This entry seeks the share of I replaced by Te at which Cu3AgI4 (P-43m) has a lattice parameter a of 6.0473 Å. A deviation of 0.0005 Å is accepted. The runs use PBEsol in Quantum ESPRESSO. Runs are available only at the following settings: 0, 6.25, 12.5 and 25 %.

Starting at 25 % gives a value of 6.0258 Å.

The opening run used the extreme setting at one end. Its value lay below the target. The remaining candidates all lie on one side of it. Of these, 6.25 % comes next. It yields 6.0484 Å.

The target lies between the results at 6.25 % and 25 %. The next run is at 12.5 %, between the two. It gives 6.0472 Å.

This lies within the tolerance, and the search ends.

Table of runs, in order of calculation:

| share replaced (%) | a (Å) |
|---|---|
| 25 | 6.0258 |
| 6.25 | 6.0484 |
| 12.5 | 6.0472 |